We wish to determine the biaxial strain in the (001) plane for which Mn2Al3Co (P4/mmm) has a maximum instantaneous d-shell moment of 2.752 μB, allowing a tolerance of 0.001 μB. Each trial is a calculation with PBEsol+DMFT, carried out in w2dynamics. The structures on which these results rest had been relaxed with PBEsol beforehand. DMFT describes the paramagnet at 600 K. Only the settings -3, -1.5, 0, +1.5 and +3 % may be used for runs. Intermediate values are not accessible.

A first calculation at 0 % gives a value of 2.726 μB.

The value falls short of the target, but one run does not tell us which way to proceed. We therefore try -1.5 %, which gives 2.749 μB.

We have moved the right way but have not yet gone far enough. A run at -3 % gives 2.752 μB.

This agrees with the target within the tolerance, and the search concludes.